Among 9 films with (010) faces, the one with an ionisation energy of 4.70 eV, within 0.08 eV, is sought. The ionisation energy is calculated with rev-vdW-DF2 in VASP 6.6.1 for one candidate at a time. These calculations were performed on structures that had already been relaxed at the PBEsol level. The band gap of each candidate, known from earlier calculations, is listed below.

| candidate | crystal structure | film | band gap (eV) |
|---|---|---|---|
| Si2GeN4(010) | P2_1/m | 5.9 Å | 1.628 |
| Ge3TeSeS(010) | Cm | 7.9 Å | 0.738 |
| Ba2LaSbO6(010) | C2/m | 12.1 Å | 1.769 |
| CdAs(010) | Pbca | 7.8 Å | 0.623 |
| Y2ScGaN4(010) | Cm | 8.1 Å | 0.591 |
| Al4AsP3(010) | Cm | 7.8 Å | 1.306 |
| ScInN2(010) | Pmmn | 4.6 Å | 1.235 |
| Ge4Sn2Te3Se3(010) | Cm | 18.8 Å | 0.336 |
| HfTiO4(010) | P2_12_12 | 5.1 Å | 2.910 |

Earlier results for films with (010) faces show that those with a larger band gap mostly have a higher ionisation energy. This is used to guide the choice of candidates.

The search starts with Ge3TeSeS(010), which gives 5.00 eV. The last result exceeds the target. A candidate with a smaller band gap is therefore calculated: CdAs(010) (0.623 eV), which yields 4.75 eV. This is within the tolerance around the target of 4.70 eV, so this crystal is the one sought. The search is ended after two runs.